Which share of Al replaced by Li gives CaAl2 (cubic Laves) a lattice parameter c of 8.421 Å, within 0.030 Å? To find out, we ran SevenNet-0 calculations in SevenNet 0.13.0 at several settings. We were able to run the calculations at 0, 25, 62.5, 87.5 and 100 %, and at no other settings.

The initial setting is 100 %, and it gives 8.708 Å.
With the first run at the extreme setting and its value too high, there is no room to move outward. The search proceeds with 87.5 % and obtains 8.600 Å.
From a straight line through the latest two values, the target falls at roughly 67 %. Running the nearest setting, 62.5 %, gives 8.409 Å.
The search is therefore complete after three runs.